Among 9 crystals of space group R-3m, one with a density of states near the Fermi level of 0.42 states/eV per atom (tolerance 0.01 states/eV per atom) is wanted. Candidates are calculated singly with PBEsol in ABINIT. The geometries used here were relaxed with PBE in a separate step. The mean atomic mass of each candidate is already known:

| candidate | mean atomic mass (u) |
|---|---|
| Hf5Al2C3 | 98.24 |
| AgAu | 152.42 |
| NbVC2 | 41.97 |
| TiVC2 | 30.71 |
| HfNb4C5 | 61.02 |
| ZrVC2 | 41.55 |
| Ta5Al2C3 | 99.47 |
| SiSn | 73.40 |
| CoPtO2 | 71.50 |

The choice of candidate follows a trend seen in earlier results for crystals of space group R-3m: a higher mean atomic mass mostly comes with a lower density of states near the Fermi level.

1. The first candidate is CoPtO2, with a density of states near the Fermi level of 0.20 states/eV per atom.
2. Since the value is too low, we choose TiVC2, whose mean atomic mass is lower at 30.71 u. The result is 0.42 states/eV per atom.

With this result, the sought crystal is found and the search is complete.